### Finding the biaxial strain in the (0001) plane that sets the strain normal to the plane of Si5Ge2C3 (R3m)

The aim is to find the biaxial strain in the (0001) plane at which Si5Ge2C3 (R3m) has a strain normal to the plane of 0.3 % within 0.1 %, using PET-MAD-S 1.6 calculations in UPET. Runs are available only at -1, -0.5, +0.5 and +1 %.

A first calculation at +1 % yields −0.5 %. The current value is too low, and a crystal that is stretched in a plane usually gets thinner across it. This points to +0.5 % as the next setting. It gives −0.3 %. From the last two runs, a straight line places the target at roughly −1.00 %, so the nearest available setting, −1 %, is run next and gives 0.6 %. A straight line through the last two runs reaches the target at about −0.50 %. The nearest available setting, −0.5 %, gives 0.3 %. The result matches the target of 0.3 % within the tolerance, so the search stops after four runs.

For reference, the runs are listed below in the order performed.

```
strain (%)  normal strain (%)
1                        −0.5
0.5                      −0.3
−1                        0.6
−0.5                      0.3
```